The question is which thickness of a hydrogen-capped film with (10-10) faces brings the minimum direct gap of Si (P6_3/mmc) to 1.09 eV, within 0.02 eV. It is answered by PBE calculations carried out with Quantum ESPRESSO. Runs are available at 6.7, 10, 13.3 and 16.7 Å and at no intermediate or further settings.

A first run at 16.7 Å results in 0.64 eV.

The first run used a setting at one end of the available range, and the result was too low. Only settings on one side are therefore left, and 13.3 Å was run next. It gave 0.71 eV.

Since the value moved toward the target but did not reach it, the next run is at 6.7 Å, further in the same direction. It gives 1.08 eV.

Since this is close enough to 1.09 eV, the search is complete.

The runs described above are listed in the following table in order of execution.

```
thickness (Å)  minimum direct gap (eV)
16.7                              0.64
13.3                              0.71
6.7                               1.08
```